At which share of Sb replaced by P does the density of YSb (rock salt) reach 5.135 g/cm³, within 0.080 g/cm³? Calculations with PBEsol in Quantum ESPRESSO answer this. Runs can be made at 0, 33.3, 66.7 and 100 % only.

The search starts at 100 %. This gives 4.532 g/cm³. A result that is too low at an extreme setting leaves settings on one side only. The search therefore continued with 66.7 %. This run gave 5.171 g/cm³.

This is close enough to the target. The search took two runs in all. Exactly 5.135 g/cm³ would lie at about 68.6 %, interpolated between the runs.